Finding the pressure that gives SrCaZr2O6 (Imm2) the change in volume per atom we want

Which pressure gives SrCaZr2O6 (Imm2) a change in volume per atom of -2.90 %, to within 0.30 %? We find out by calculating with LDA in VASP. We can only run calculations at 5, 10, 15 and 20 GPa, so those are the settings we have to work with.

Our first try is at 15 GPa, and it comes out at -7.21 %. We're below the target, but with a single run we can't tell which direction helps. So we run at 10 GPa and get -5.09 %. A straight line through the last two runs hits the target at about 4.8 GPa. The nearest setting we can use is 5 GPa, and it gives -2.71 %. This one lands close enough to -2.90 %, inside the tolerance, and the search ends.